Setting the mean nearest-neighbour distance of LaSc3O6 (Imm2) through the choice of biaxial strain in the (010) plane

For LaSc3O6 (Imm2), the biaxial strain in the (010) plane giving a mean nearest-neighbour distance of 2.101 Å within 0.001 Å is located with SevenNet-0+D3(BJ) calculations in SevenNet. Calculations are available only at -1, -0.5, 0, +0.5 and +1 %.

At 0 %, the first run yields 2.091 Å. +1 % is chosen next because the value is too low and stretching a crystal usually moves its atoms apart. It gives 2.101 Å. With 2.101 Å at +1 %, the target of 2.101 Å is reached after two runs.